# Search among crystals of two elements for a target mean nearest-neighbour distance

Objective: a mean nearest-neighbour distance of 1.721 Å ± 0.030 Å among 12 crystals of two elements. Method: r2SCAN in VASP 6.6.1, one candidate per run. Values of mean atomic mass, available for all candidates, are given in the following table.

```
candidate     structure  mean atomic mass (u)
MnNi3        Cu3Au type                  57.8
SrCd          CsCl type                 100.0
NbV           CsCl type                  71.9
SiGe9               R3m                  68.2
TiS2           P4_2/mnm                  37.3
Zn13Fe             C2/m                  64.7
Ta2Co            I4/mcm                 140.3
AlH3               R-3c                   7.5
LaCl3             Fm-3m                  61.3
Mg2Bi      antifluorite                  85.9
MgAu          CsCl type                 110.6
Cu5Mo              R-3c                  68.9
```

The choice of candidates follows a trend seen earlier for crystals of two elements. Where the mean atomic mass is higher, the mean nearest-neighbour distance is mostly larger as well.

Run 1: TiS2, 2.370 Å. Too high. Moving to a lower mean atomic mass, AlH3 (7.5 u) is calculated and yields 1.706 Å. This crystal meets the target, and no further candidates need to be checked.